We seek, among 10 single layers, a crystal whose in-plane Young's modulus equals 104 N/m to within 2 N/m, calculating the in-plane Young's modulus of each candidate in turn with the unnamed plane-wave code using r2SCAN+D3(BJ)-ATM.

As a starting point, the mean nearest-neighbour distance of every candidate is available from earlier calculations, and these values are given in the following table.

| candidate | mean nearest-neighbour distance (Å) |
|---|---|
| SnSe2 | 2.7107 |
| BN | 1.4427 |
| AlN | 1.7912 |
| SnTeS | 2.7257 |
| SnSeS | 2.6199 |
| MoTeS | 2.5228 |
| TiTeS | 2.5296 |
| HfTeSe | 2.7425 |
| HfTeS | 2.6585 |
| SnS2 | 2.5700 |

Since earlier results for single layers show that those with a larger mean nearest-neighbour distance mostly have a lower in-plane Young's modulus, the mean nearest-neighbour distance of each candidate offered a guide to where its in-plane Young's modulus would lie. The search starts with SnSeS, for which the calculation gives 70 N/m. As the result falls short of the target, the search turns to a crystal with a smaller mean nearest-neighbour distance, namely MoTeS (2.5228 Å), and obtains 103 N/m. This crystal is therefore the one that was sought, and the search ended there.